# A target Young's modulus among crystals that contain cobalt

To find which of 15 crystals that contain cobalt reaches a Young's modulus of 247.05 GPa within 5.00 GPa, the candidates are calculated one by one with SevenNet-0 in SevenNet. Listed in the following table is the volume per atom of each candidate, as obtained in earlier calculations.

| candidate | structure | volume per atom (Å³) |
|---|---|---|
| Al5CoCu3 | P2/m | 15.463 |
| CoNiSiGe | Pmc2_1 | 12.658 |
| CoRh | P-3m1 | 12.742 |
| MgCd2CoO4 | P3m1 | 14.550 |
| CoNi2Pt | Pmm2 | 12.155 |
| Co2Ni | CdI2 type | 10.879 |
| Co4Ni | Immm | 10.871 |
| TiCoNiSi6 | P3m1 | 14.220 |
| Al8Co3 | C2/m | 13.372 |
| TiCoRhRu | Pmmm | 13.492 |
| Co8Si3Ge5 | R3 | 11.848 |
| Co2Pt2Si3Ge | Pm | 13.883 |
| TiTaCo2Rh2Ru2 | Pmmm | 13.747 |
| Fe3Co4Ni4Pt | Pmm2 | 11.393 |
| FeCoB2 | Amm2 | 7.858 |

The choice of the next candidate draws on earlier results for crystals that contain cobalt: there, a larger volume per atom mostly accompanies a lower Young's modulus.

With TiCoNiSi6 as the first candidate, the result is 107.69 GPa. To bring the value up, the next candidate is FeCoB2, whose volume per atom is smaller at 7.858 Å³. The result is 250.51 GPa. With this result inside the tolerance, the search among crystals ends after two runs.